# Finding the share of Ge replaced by Si at which Ge3SnO8 (C2/m) reaches a set density

Sought is the share of Ge replaced by Si that brings the density of Ge3SnO8 (C2/m) to 5.433 g/cm³, to within 0.060 g/cm³, as calculated with PBE in VASP 6.6.1. Runs can be done only at 0, 33.3, 66.7 and 100 %.

Starting at 33.3 %, the result is 5.834 g/cm³. Since the value is too high and a single run gives no direction, a second run follows at 0 %, with 6.162 g/cm³. By a linear estimate from the last two runs, the target lies near 74 %. The closest setting available, 66.7 %, gives 5.471 g/cm³. Here the result meets the target of 5.433 g/cm³ within the tolerance, and the search is finished.